The aim is to find the biaxial strain in the (001) plane at which the density of states near the Fermi level of SrCaRu2O6 (I-42m) equals 0.789 states/eV per atom to within 0.020 states/eV per atom. Calculations were performed with PBE in the unnamed code. Calculations are available only at -2.4, -1.2, 0, +1.2 and +2.4 %.

A first run was made at 0 %. It gives 0.460 states/eV per atom. Too low. With only one run, the direction is unknown, so −2.4 % was tried next. The result is 0.428 states/eV per atom.

The direction of the last step was wrong. Reversing it, the run at +2.4 % gives 0.803 states/eV per atom. This is within the tolerance, and the search ends after three runs.